The aim is the biaxial strain in the (110) plane at which the Drude plasma energy of MoSi2 (I4/mmm) comes to 2.36 eV, within 0.01 eV. The runs use PBEsol in the unnamed plane-wave code. Calculations are available only at 0, +0.75, +1.5 and +2.25 %.

The search starts at 0 %, which gives 2.43 eV. An extreme setting was tried first and returned a value above the target. The search continues on the one side left, with +0.75 %, which gives 2.39 eV.

Drawing a straight line through the last two points puts the target near +1.31 %. At +1.5 %, the nearest available setting, the value is 2.36 eV. That result meets the target of 2.36 eV within the tolerance. The search stops after three runs.